A target density among crystals that contain tantalum

Which of 11 crystals that contain tantalum reaches a density of 8.202 g/cm³, within 0.200 g/cm³? PBEsol calculations in VASP test one candidate at a time. Known mean atomic mass of the candidates:

```
candidate	mean atomic mass (u)
Zr3Ta4C7 (R3m)	77.3
Li3Ta (Cu3Au type)	50.4
LiTa2InN4 (I-4m2)	67.5
K2TaPO6 (Fm-3m)	38.6
Li2MgTa2O7 (I4/mmm)	42.7
Sr3Hf2TaO9 (P-3m1)	63.0
KLiTaNbO6 (F-43m)	41.6
YTaSi2 (Pmc2_1)	81.5
Ti2Ta2Si3Ge (Pmmm)	76.8
TaNbH2O6 (R-3)	37.2
Ta2W2Mo (Fmm2)	165.1
```

Since a higher mean atomic mass has mostly meant a higher density for crystals that contain tantalum in earlier results, the next candidate is picked by its mean atomic mass.

First up is Zr3Ta4C7, at 11.005 g/cm³.

The result is too high. Next comes Li3Ta, whose mean atomic mass is lower (50.4 u). It gives 5.202 g/cm³.

The linear estimate from the last two results is a mean atomic mass of about 64.3 u. The closest remaining candidate is Sr3Hf2TaO9, at 63.0 u: 7.753 g/cm³.

A straight line through the two latest results reaches the target at a mean atomic mass of about 65.2 u. Next is LiTa2InN4, the closest left at 67.5 u, giving 10.620 g/cm³.

Outcome: none. By the search rule and the results so far, the mean atomic mass should lie between 63.0 u and 67.5 u. No remaining candidate has a mean atomic mass in that interval. The nearest value came from Sr3Hf2TaO9 (7.753 g/cm³).